For MnTe (NiAs type), the pressure is sought at which the maximum atomic spin moment comes to 4.087 μB, with a tolerance of 0.010 μB. Each run uses HSE06 as implemented in VASP. Geometries were taken from a prior relaxation with PBEsol. The available runs are restricted to the settings 0, 2, 4 and 6 GPa.

A first calculation at 2 GPa gives 4.224 μB.

The result lies above the target. To establish the direction, a second calculation is carried out at 0 GPa, which yields 4.285 μB.

From the last two runs, a linear estimate puts the target at approximately 6.5 GPa. The next run is therefore at 6 GPa, the nearest setting available, and gives 4.081 μB.

This lies within the tolerance, and the search is complete after three runs.